**Crystals of space group P2_1/m: screening by band gap**

Target band gap: 1.807 eV, within 0.100 eV. Candidates: 11 crystals of space group P2_1/m. Calculated one by one, PW91, GPAW. Relaxation was done separately, with PBEsol.

Table of candidates with their known mean atomic mass:

```
candidate  mean atomic mass (u)
Ge2SiN4                   32.77
SiGe2P4                   42.46
NaHO                      13.33
Zr2TiN3                   45.39
Si2GeN4                   26.40
MgGeO2                    32.23
ZrTiSi2                   48.82
FeHSe2                    53.70
SiGe2Sb4                  94.34
In2BiSb                  140.09
NaLi2F3                   15.64
```

For crystals of space group P2_1/m, a higher mean atomic mass mostly goes with a smaller band gap. That is from earlier results. We use it to pick the next candidate.

Began with ZrTiSi2, which gives 0.000 eV. Too low a result points to a lower mean atomic mass, and Si2GeN4, at 26.40 u, is calculated next, yielding 3.736 eV. Linear estimate: mean atomic mass near 37.98 u. Nearest remaining candidate is SiGe2P4, at 42.46 u. Got 0.000 eV. Linear estimate for mean atomic mass: 34.69 u. Ge2SiN4 is closest among those left, with 32.77 u. Value 2.884 eV. Search stopped. The results so far and the search rule say the wanted crystal should have a mean atomic mass between 32.77 u and 42.46 u. No untried candidate falls in that range. Closest result: Ge2SiN4, with 2.884 eV.